Screening crystals of space group R3m for a given mean nearest-neighbour distance

The aim is to find, among 16 crystals of space group R3m, one whose mean nearest-neighbour distance equals 2.247 Å within 0.030 Å. Candidates are calculated one at a time with PBEsol, using Quantum ESPRESSO 7.5.

The mean atomic mass, known beforehand for all candidates, is given in the table below.

| candidate | mean atomic mass (u) |
|---|---|
| Li4Au2SiSn | 71.1 |
| ZnPbS2 | 84.2 |
| ZnAl3GaCdO8 | 32.6 |
| HfTi3WC5 | 56.6 |
| ZnCd4Te3Se2 | 105.6 |
| NaBiTeSe | 109.6 |
| Si5GeC4 | 26.1 |
| Ta3Nb2C5 | 78.9 |
| GaBAsP | 46.6 |
| In5SbP4 | 82.0 |
| Zn3Be2Se2S3 | 46.8 |
| Co3Ge2SeS | 61.9 |
| Li2Zn2PN | 31.6 |
| BaCaBr2F2 | 62.5 |
| K2IBrO6 | 38.1 |
| InBAsN | 53.6 |

Earlier results for crystals of space group R3m link a higher mean atomic mass to a larger mean nearest-neighbour distance in most cases, and the candidates are chosen accordingly.

1. For Li4Au2SiSn, the first candidate, the mean nearest-neighbour distance comes out as 2.592 Å.
2. This is above the target, so a crystal with a lower mean atomic mass is next: GaBAsP, with 46.6 u. It gives 2.090 Å.
3. A straight line through the last two results puts the target at a mean atomic mass of about 54.3 u. Of the remaining candidates, InBAsN comes nearest (53.6 u), and it gives 1.833 Å.
4. Contrary to the rule of thumb, InBAsN moved the result away from the target. The mean atomic mass thus does not determine the outcome alone, and the search goes on. Since the result falls short of the target, the next candidate has a higher mean atomic mass. This is BaCaBr2F2 (62.5 u), which gives 2.628 Å.
5. A straight line through the two most recent results meets the target at a mean atomic mass near 58.2 u. The nearest remaining candidate, HfTi3WC5 with 56.6 u, gives 2.171 Å.
6. Drawing a straight line through the last two points gives a mean atomic mass of about 57.6 u for the target. Co3Ge2SeS, with 61.9 u, is the nearest of those left and gives 2.255 Å.

This crystal meets the target, and no further candidates are examined.